This section determines, by PBEsol calculations in Quantum ESPRESSO 7.5, the biaxial strain in the (10-10) plane for which the volume per atom of Cu2AgAu (P3m1) is 14.39 Å³, within 0.03 Å³. No settings other than -2.4, -1.2, 0, +1.2 and +2.4 % are accessible to calculation.

The initial run is made at 0 % and gives 14.33 Å³. At this stage the result was too low. It is known that stretching a crystal usually gives it more volume. Accordingly, the search moved to +1.2 %, where the calculated value was 14.50 Å³. Between the adjacent settings 0 % and +1.2 % the calculated value passes the target of 14.39 Å³, but neither result is within the tolerance. Interpolating linearly gives an estimated setting of about +0.4 %. The closest result obtained is that for 0 %, 14.33 Å³.